In this search, the setting that changes is the biaxial strain in the (110) plane, and the goal is a density of 6.526 g/cm³ for SrWO4 (I4_1/a), within 0.020 g/cm³. All runs use r2SCAN in VASP 6.6.1. Only the following settings can be computed: -3.6, -2.4, -1.2 and 0 %.

The first run, at 0 %, gives 6.293 g/cm³. With the current result too low, physics offers a clear hint: stretching a crystal usually lowers its density. Following that hint, the search moves to -2.4 %, which gives 6.486 g/cm³.

The result has moved toward the target but has not reached it, so we continue to -3.6 % and get 6.567 g/cm³. Here the search comes up empty. The results for -3.6 % and -2.4 % lie on either side of 6.526 g/cm³, and there is no setting between them to try. Neither is within the tolerance, though -2.4 % is the closer one, with 6.486 g/cm³. Joining the two results with a straight line gives an estimate of about -3.0 %.

Here are the same runs again, set out in a table in the sequence in which they were done.

| strain (%) | density (g/cm³) |
|---|---|
| 0 | 6.293 |
| -2.4 | 6.486 |
| -3.6 | 6.567 |